This search determines which of 9 lead-doped crystals reaches a substitution energy of 2.28 eV within 0.10 eV. The substitution energy is obtained with PET-OMat-S in UPET, for one candidate per run. The distance to the site's neighbours of each candidate, known from earlier calculations, is listed below.

| candidate | crystal structure | defect | mean distance to neighbours (Å) |
|---|---|---|---|
| Sc3In2N5 | C2/m | Pb-doped, cell of 30 atoms | 2.408 |
| LiPd3 | Cu3Au type | Pb-doped, cell of 32 atoms | 2.838 |
| NbAu3Te4 | P-43m | Pb-doped, cell of 32 atoms | 3.050 |
| CaAl2 | cubic Laves | Pb-doped, cell of 48 atoms | 2.985 |
| AlP | zinc blende | Pb-doped, cell of 32 atoms | 2.626 |
| GaInN2 | I-42d | Pb-doped, cell of 32 atoms | 2.202 |
| GaSb | zinc blende | Pb-doped, cell of 32 atoms | 2.943 |
| GeO2 | P4_2/mnm | Pb-doped, cell of 24 atoms | 2.117 |
| Bi3SbTe6 | – | Pb-doped, sheet, cell of 20 atoms | 3.238 |

In earlier results for lead-doped crystals, crystals with a larger distance to the site's neighbours mostly had a lower substitution energy, and this is used to direct the search.

1. Starting with Pb-doped CaAl2, the calculation yields a substitution energy of 0.33 eV.
2. Below target. Selecting a smaller distance to the site's neighbours: Pb-doped Sc3In2N5, distance to the site's neighbours 2.408 Å, result 2.18 eV.

This is the crystal that was looked for. No further candidates are examined.